## Matching a required volume per atom within crystals that contain platinum

The target is a volume per atom of 16.2 Å³, with a tolerance of 0.2 Å³, among 16 crystals that contain platinum. Each candidate is calculated separately with PBEsol in VASP.

The following list gives the mean atomic mass of each candidate, known in advance.

| candidate | structure | mean atomic mass (u) |
|---|---|---|
| PtGe4 | P4/nbm | 97 |
| Cu6Pt | R-3m | 82 |
| Ta3Pt4 | I4/mmm | 189 |
| Ti2Ni3PtSi2 | Pm | 65 |
| Fe3Ni5Pt4 | Pmmm | 103 |
| Fe4Co5Pt | Cmmm | 71 |
| Pd3Pt | Cu3Au type | 129 |
| NiPtRu2Si4 | Pm | 71 |
| LuPt4P2 | P4_2/mnm | 145 |
| CuPtSeO | R3m | 88 |
| Al4PtRh2Ru | P4mm | 76 |
| Co2PdPtO4 | C2/m | 60 |
| PtTeSe | P3m1 | 134 |
| ZrPt8 | I4/mmm | 184 |
| Ni2PdPtSiGe3 | Pm | 83 |
| Cu2Pt | P2_1/m | 107 |

In earlier results for crystals that contain platinum, the mean atomic mass and the volume per atom mostly rise together. A higher mean atomic mass therefore points to a larger volume per atom, and that guides the choice.

The first candidate is LuPt4P2, with a volume per atom of 15.8 Å³.

To bring the value up, the next candidate has a higher mean atomic mass: ZrPt8 (184 u). The result is 15.4 Å³.

This run on ZrPt8 did not follow the expected trend, so the mean atomic mass is not the only thing that counts. The search continues. Since the value falls short, a candidate with a higher mean atomic mass comes next. That is Ta3Pt4 (189 u), which gives 16.2 Å³.

That is within the tolerance, so this crystal is the one being looked for.